We search 9 films that contain gallium for an ionisation energy of 4.59 eV, allowing a deviation of 0.04 eV. The calculations, one candidate at a time, use PBE in Quantum ESPRESSO. For every candidate the band gap is known from earlier calculations, and the table below summarises these values.

| candidate | crystal structure | film | band gap (eV) |
|---|---|---|---|
| AlGa2As2P(100) | Imm2 | 4.0 Å | 1.8 |
| Ga3SbAsP(100) | Imm2 | 8.2 Å | 0.6 |
| GaCuS2(110) | I-42d | 5.7 Å | 1.0 |
| GaP(11-20) | – | 8 Å, P at the surface | 1.8 |
| GaInSbAs(100) | Pmm2 | 6.6 Å | 0.1 |
| Al2GaIn2Sb5(11-20) | R3m | 9.0 Å | 0.8 |
| GaN(110) | – | 8 Å, Ga at the surface | 1.4 |
| AlGa2N3(010) | Imm2 | 19.1 Å | 2.0 |
| Ga5SbAs4(11-20) | R3m | 4.1 Å | 1.4 |

For films that contain gallium, earlier results suggest that a larger band gap mostly goes with a higher ionisation energy. This trend helps us decide which candidate to try next. As a first candidate we take AlGa2N3(010), which gives 5.86 eV. The result lies above the target. Following the rule of thumb, we pick a crystal whose band gap is smaller, namely Ga3SbAsP(100) (0.6 eV), and obtain 4.65 eV. Because the value is above the target, we look for a smaller band gap and take GaInSbAs(100) (0.1 eV). Its result is 4.60 eV. That makes this crystal the one sought, and no further candidates need to be checked.